I looked for one of 12 crystals that contain indium with a Young's modulus of 64 GPa within 8 GPa, calculating the candidates one by one with MACE-MPA-0+D3(BJ) in MACE.

Earlier calculations already give us the mean nearest-neighbour distance for every candidate, listed here:

```
candidate           mean nearest-neighbour distance (Å)
Al4GaInN6 (P3m1)                                  1.912
Zn2Ga3InO8 (Cm)                                   1.972
Al5InAs5P (Cm)                                    2.426
ScAl2InN4 (Pmmm)                                  2.155
AlInCu2O4 (Pnnm)                                  1.899
InS (R-3m)                                        2.533
GaInSe2 (P-6m2)                                   2.555
In7As2P3N2 (Cm)                                   2.402
LiInBiSb7Te14 (Pm)                                2.997
AlInO3 (R-3)                                      1.937
In4Se3S (R3m)                                     2.630
Ga2In2Te2SeS (Cm)                                 2.555
```

I chose candidates with one trend in mind: in earlier results for crystals that contain indium, those with a larger mean nearest-neighbour distance tend to have a lower Young's modulus.

The search began with GaInSe2, giving 45 GPa. That is too low, so the next candidate had a smaller mean nearest-neighbour distance: Al5InAs5P, at 2.426 Å. It gave 91 GPa. A linear estimate from the last two points suggests a mean nearest-neighbour distance of roughly 2.502 Å. The closest remaining candidate is InS at 2.533 Å, which gave 59 GPa. This crystal fits the target, so no further candidates needed checking.